The question is at which isotropic strain the pressure of CdS (zinc blende) equals 4.0 GPa, to within 0.5 GPa. It is answered by PBEsol calculations carried out in the unnamed plane-wave code. Runs are available only at the following settings: -3, -2.5, -2, -1.5, -0.5, +0.5, +1, +1.5, +2.5 and +3 %.

The initial calculation at −0.5 % yields 1.0 GPa. As compressing the lattice raises the pressure, a value that is too low indicates on which side to continue. The next run uses −2.5 % and yields 5.6 GPa. A straight line through the two most recent results crosses the target at approximately −1.80 %. Calculated at −2 %: 4.3 GPa. The tolerance is met. No further runs are made.